Which of 9 crystals of space group R3m that contain lead has a Young's modulus of 32.4 GPa, within 1.0 GPa? We calculate the Young's modulus for one candidate at a time with PET-OMAD-S in UPET.

From earlier calculations, the volume per atom of every candidate is already known:

```
candidate,volume per atom (Å³)
SiSn3Pb6,36.859
Si6SnPb,23.623
SiSn2Pb5,36.722
Ge2SnPb,30.101
MgPb4Te2Se3,28.662
Sn2Pb5Se2S5,25.891
Li4Au2SnPb,17.324
Ge11Pb3,26.482
SnPbTeSe,29.729
```

Earlier results for crystals of space group R3m that contain lead show that those with a larger volume per atom mostly have a lower Young's modulus. This guides the choice of the next candidate.

A calculation on Ge2SnPb opens the search and returns 46.9 GPa.

Too high, so we turn to SiSn2Pb5, whose volume per atom of 36.722 Å³ is larger. It gives 31.6 GPa.

This crystal is the one the search looks for, so the search ends here.